**How biaxial strain in the (001) plane controls the density of CaS (rock salt)**

We look for the biaxial strain in the (001) plane that gives CaS (rock salt) a density of 2.664 g/cm³, to within 0.007 g/cm³. Each run is a PBE+D3 calculation in CP2K 2026.2. For this search, the available settings are -1.5, -0.75, 0, +0.75 and +1.5 %. Values in between cannot be calculated.

First try: 0 %. This gives 2.611 g/cm³. Our value is too low. Because stretching a crystal usually lowers its density, the search moves toward -1.5 %. That run gives 2.679 g/cm³. Between -1.5 % and 0 % the target is crossed. So the next run is at -0.75 %. It gives 2.644 g/cm³. The search ends without a match. Settings -1.5 % and -0.75 % are neighbours, and 2.664 g/cm³ falls between their results. Both miss the tolerance. Of the two, -1.5 % comes closest at 2.679 g/cm³. Linear interpolation puts the target near -1.18 %.

For reference, every run is listed below in sequence.

| strain (%) | density (g/cm³) |
|---|---|
| 0 | 2.611 |
| -1.5 | 2.679 |
| -0.75 | 2.644 |